### Searching for a wanted volume per atom across crystals of space group R3

We have 13 crystals of space group R3, and we want to find one with a volume per atom of 24.27 Å³, within 0.90 Å³. The volume per atom is calculated with r2SCAN in VASP 6.6.1, one candidate at a time. To guide the search, we can use the mean atomic mass, which is known for all candidates. Here it is:

\begin{tabular}{lr}
\hline
candidate & mean atomic mass (u) \\
\hline
BaCaScNbO6 & 41.1 \\
Y3AlO6 & 39.0 \\
TaV2MoO6 & 47.5 \\
Si5Ge2SnC4 & 37.7 \\
K6NbAsSe8 & 64.6 \\
Pd4Bi4Te3Se & 143.6 \\
TaCr3Si4 & 56.2 \\
CuAuSn2 & 124.5 \\
ScIn5N6 & 58.6 \\
Al2GaInO6 & 33.5 \\
Pt4BiSb7 & 153.5 \\
Si7C & 26.1 \\
K6TaNbSe8 & 71.3 \\
\hline
\end{tabular}

Earlier calculations on crystals of space group R3 show a trend that guides our choice: crystals of this kind with a higher mean atomic mass mostly have a larger volume per atom.

To begin, we calculate CuAuSn2 and obtain a volume per atom of 20.87 Å³.

Since the value is too low, a crystal with a higher mean atomic mass is chosen next. This is Pd4Bi4Te3Se, with 143.6 u, and it gives 24.80 Å³.

We can stop here: this crystal meets the target of 24.27 Å³.